At which pressure does the volume per atom of AlHgO2 (R-3m) reach 11.461 Å³, within 0.030 Å³? Calculations with PET-MAD-S 1.6 in UPET answer this. Calculations are available only at the following settings: 0, 2, 4 and 8 GPa.

A first calculation at 2 GPa yields 11.316 Å³. The value so far is too low. Since pressure lowers the volume per atom, the next run moves to 0 GPa, which gives 11.470 Å³. With this value inside the tolerance, no further runs are needed. Interpolating between the runs puts the exact value of 11.461 Å³ at about 0.12 GPa.